The question here concerns Zn3Be2O5 (Imm2): what share of Zn replaced by Mg brings its maximum zone-centre vibration frequency to 813 cm⁻¹, give or take 1 cm⁻¹? Calculations with MACE-MPA-0+D3(BJ), carried out in MACE 0.3.16, provide the answer. Runs can be made at 0, 33.3, 66.7 and 100 %, but not at values in between or beyond these.

Starting at 33.3 %, we obtain 821 cm⁻¹. Because the value exceeds the target and one point alone does not reveal the trend, we add a run at 66.7 %, which yields 832 cm⁻¹. A straight line through the last two runs reaches the target at about 9 %. The nearest available setting is 0 %, and there the result is 813 cm⁻¹. The run at 0 % gives 813 cm⁻¹, which meets the target of 813 cm⁻¹. In total, three runs were needed.